The goal is a uniaxial stress of 2.0 GPa, within 0.5 GPa, for Nb4AsP3 (C2). The setting to adjust is the strain along [010] under uniaxial stress, and each run uses PBE in VASP. Keep in mind that calculations are possible at -2.4, -1.2, +1.2 and +2.4 % only.

The first run, at -1.2 %, gives -2.4 GPa. So far the result is too low, and it is known that more stretching needs more tensile stress. The search therefore continues with +1.2 % and obtains 2.2 GPa.

That is close enough to 2.0 GPa to lie within the tolerance, so the search stops after two runs. For exactly 2.0 GPa, interpolation between the runs gives a setting of about +1.10 %.